The aim is to identify the biaxial strain in the (001) plane for which Ge2N2O (Cmc2_1) exhibits a minimum direct gap of 3.129 eV within 0.020 eV. The calculations employ PBE as implemented in GPAW 26.7.0. Structural relaxation preceded the present calculations and was carried out with PBEsol. The set of settings at which runs were possible comprises -1.6, -0.8, 0, +0.8 and +1.6 % and no others.

The first run, at 0 %, gives 3.014 eV. The first value is below the target, and a single point cannot show the trend. A run at -0.8 % therefore follows, giving 3.134 eV. This meets the target: at -0.8 %, the value is 3.134 eV, after two runs in total.